**Candidate search for a given minimum direct gap among crystals with the zinc-blende structure**

Which of 10 crystals with the zinc-blende structure has a minimum direct gap of 0.521 eV, within 0.100 eV? The minimum direct gap is calculated with rSCAN in GPAW 26.7.0 for one candidate at a time. The table below lists the mean nearest-neighbour distance of every candidate, taken from earlier calculations.

| candidate | mean nearest-neighbour distance (Å) |
|---|---|
| GaP | 2.3718 |
| GaSb | 2.6528 |
| CuBr | 2.4555 |
| ZnTe | 2.6411 |
| TiC | 2.0400 |
| BP | 1.9623 |
| ZnS | 2.3281 |
| ScN | 2.1042 |
| AlP | 2.3694 |
| AlN | 1.8919 |

Guide for the choice: in earlier results on crystals with the zinc-blende structure, those with a larger mean nearest-neighbour distance mostly had a smaller minimum direct gap.

Candidate 1, ScN: minimum direct gap 2.812 eV. Too high. Next is ZnTe, with the larger mean nearest-neighbour distance of 2.6411 Å, giving 1.804 eV. Above target. GaSb, whose mean nearest-neighbour distance is larger at 2.6528 Å, gives 0.455 eV. This crystal satisfies the search for 0.521 eV. Total: three runs.